# Finding the pressure that gives Ta2C (CdI2 type) its wanted mean nearest-neighbour distance

For Ta2C (CdI2 type), we search for the pressure that brings the mean nearest-neighbour distance to 2.169 Å, within 0.001 Å. Each run uses PBEsol in the unnamed code. Only the settings 0, 3, 6 and 9 GPa are available for a run, and the search stays within them.

Starting at 0 GPa, we find 2.178 Å. The current result is too high. Since pressure usually brings the atoms closer together, the next run moves to 6 GPa, which gives 2.166 Å.

With the target between the results at 0 GPa and 6 GPa, the next setting is 3 GPa. It returns 2.171 Å. Neither 3 GPa nor 6 GPa reaches the target within the tolerance, although their results lie on either side of 2.169 Å, and no setting exists between them. The search therefore reports 3 GPa, the closer of the two, with 2.171 Å. Connecting the two results by a straight line gives about 4.2 GPa for the target.